# Search over share of Ti replaced by Hf for a target lattice parameter b in Ba2SrTi3O9 (Cmmm)

This section determines the share of Ti replaced by Hf that gives Ba2SrTi3O9 (Cmmm) a lattice parameter b of 16.8605 Å, within 0.0400 Å, from r2SCAN calculations in VASP. The available settings are limited to 0, 33.3, 66.7 and 100 %.

A first run at 66.7 % gives a value of 17.3016 Å. The result lies above the target, so we probe 33.3 % to see which way the value moves. This run gives 17.0581 Å. A straight line through the last two runs reaches the target at about 6 %. The nearest available setting is 0 %, which gives 16.8365 Å. This lies within the tolerance of the target, and the search ends here.